Our goal: tune the share of As replaced by Sb until the lattice parameter a of GaB5As6 (Cm) comes to 13.5194 Å, to within 0.0600 Å. Each run is a PBE calculation done in the unnamed plane-wave code. The settings we can run are 0, 33.3, 50, 83.3 and 100 %, and those are the only ones available to us.

At 0 %, our first calculation comes out at 13.1179 Å.

Since the first run sat at one end of the range and its value was already too low, there is only one direction left to go. So we move to 33.3 %, which gives 13.5349 Å.

That is within the tolerance, and the search stops after two runs.